Search over strain along [100] under uniaxial stress for AlBP2 (P-4m2): the volume per atom should come to 15.491 Å³ within 0.020 Å³. Calculations: PBEsol, VASP. Only the settings -2, -1, 0, +1 and +2 % are open for runs.

Run 1 at +2 % yields 15.909 Å³.

The value so far is too high. Since stretching a crystal usually gives it more volume, the next setting is +1 %, which gives 15.809 Å³.

Drawing a straight line through the last two results gives about −2.2 %. −2 % is the nearest setting and yields 15.496 Å³.

This meets the target within the tolerance, and no further runs are needed.